## Picking a crystal with a set shear modulus from crystals of space group Pmm2 that contain phosphorus

Which of 11 crystals of space group Pmm2 that contain phosphorus has a shear modulus of 117.52 GPa, within 4.00 GPa? The shear modulus is calculated for one candidate at a time, with MACE-MPA-0 in MACE.

For each candidate, the formation energy is already available from earlier calculations.

| candidate | formation energy (eV/atom) |
|---|---|
| Ga3InSbAs2P | −0.2753 |
| Ga4SbAs2P | −0.3035 |
| Al4SbAs2P | −0.4100 |
| MgZnPI | −0.5968 |
| TaWMo2P4 | −0.6292 |
| B4SbAsP2 | −0.0283 |
| TaNb3P4 | −0.9510 |
| TaReMo2P4 | −0.6004 |
| ZnSnSbP | −0.0853 |
| Al3SbAsP | −0.3932 |
| In4SbAs2P | −0.1984 |

The choice here is guided by earlier results for crystals of space group Pmm2 that contain phosphorus: a higher formation energy mostly comes with a lower shear modulus.

The first candidate is MgZnPI, and its shear modulus comes out as 12.24 GPa. To bring the value up, the search moves to a lower formation energy. With −0.9510 eV/atom, TaNb3P4 is chosen, and it gives 115.61 GPa. With this result, the search has found its crystal after two runs.